Aim of these runs: find the pressure at which the volume per atom of CuI (zinc blende) comes to 25.682 Å³ within 0.050 Å³. Method: PBEsol, program: Quantum ESPRESSO. My calculations are restricted to 0, 0.5, 1 and 2 GPa, so the answer has to come from those runs.

First run at 2 GPa: 25.089 Å³. The last result is too low, and pressure lowers the volume per atom. I therefore chose 0.5 GPa as the next setting. Result: 25.907 Å³. Taking the last two points as a straight line puts the target at roughly 0.91 GPa, so I go to 1 GPa, the nearest setting. It gives 25.671 Å³. Close enough to 25.682 Å³. I stop the search after three runs.

All runs described above are listed below in the order I made them.

```
pressure (GPa)  volume per atom (Å³)
2                             25.089
0.5                           25.907
1                             25.671
```